### Screening crystals that contain aluminium for a chosen value of the minimum direct gap

Calculations with r2SCAN in VASP are used, one candidate at a time, to find which of 10 crystals that contain aluminium has a minimum direct gap of 2.4 eV to within 0.2 eV. Values of the mean nearest-neighbour distance, known from earlier calculations, are collected below for all candidates.

```
candidate    structure  mean nearest-neighbour distance (Å)
RbKAl2Ge2O8         P3                                 1.93
AlB3P4           P-43m                                 2.06
AlInO3             R3m                                 1.94
Al2GaB2As5        Imm2                                 2.29
Sc3AlN4           Imm2                                 2.05
LuScAl2O6           R3                                 1.92
BaTiAl2O6       P4/mmm                                 1.98
NbAlO4          P2_1/c                                 1.91
Al4SbAs3          Amm2                                 2.49
Al2B3As5           R3m                                 2.16
```

The choice of the next candidate draws on earlier results for crystals that contain aluminium: there, a larger mean nearest-neighbour distance mostly accompanies a smaller minimum direct gap. Starting with AlB3P4, the calculation gives 1.2 eV. Next comes LuScAl2O6, chosen for its smaller mean nearest-neighbour distance of 1.92 Å because the last result was too low, and it yields 5.3 eV. Drawing a straight line through the last two results places the target near a mean nearest-neighbour distance of 2.02 Å. The closest remaining candidate is Sc3AlN4, with 2.05 Å, which yields 2.3 eV. Here the tolerance is met, and this crystal is the one that was looked for.